I looked for a crystal with a band gap of 2.132 eV, within 0.070 eV, among 12 crystals of space group Pmm2, working through them one at a time with HSE06@PBE in GPAW. The crystal structures themselves had been relaxed beforehand with r2SCAN+D3(BJ).

For every candidate the mean atomic mass was already available, as the table below shows.

```
candidate  mean atomic mass (u)
Al4B4PN7                   17.5
MgSn3O4                    55.6
AlB3PN3                    16.6
GaB3PN3                    21.9
AlBP2                      24.9
Al4B4AsN7                  20.3
ZnSn3O4                    60.7
W2Se3S                    106.1
W2SeS3                     90.5
InB3AsN3                   33.0
ZnSn5O6                    62.9
AlBAs2                     46.9
```

Among crystals of space group Pmm2, a higher mean atomic mass has mostly gone with a smaller band gap in earlier results, which helped decide which candidate to try.

To begin with I took MgSn3O4, which gave 0.857 eV.

This was too low, which called for a lower mean atomic mass. I chose AlB3PN3 at 16.6 u, and the result was 2.460 eV.

From a straight line through the last two results I estimated a mean atomic mass of about 24.6 u, and AlBP2, at 24.9 u, was the closest one still untried. Its result was 0.968 eV.

The last two results, joined by a straight line, point to a mean atomic mass of about 18.4 u. Among the remaining crystals Al4B4PN7 is closest, with 17.5 u, and it gave 2.542 eV.

A straight line through the last two results puts the target at a mean atomic mass of about 19.4 u. Of the crystals left, Al4B4AsN7 comes nearest, at 20.3 u, and it gave 2.164 eV.

This time the result was 2.164 eV for Al4B4AsN7, close enough to 2.132 eV, and five runs had been enough.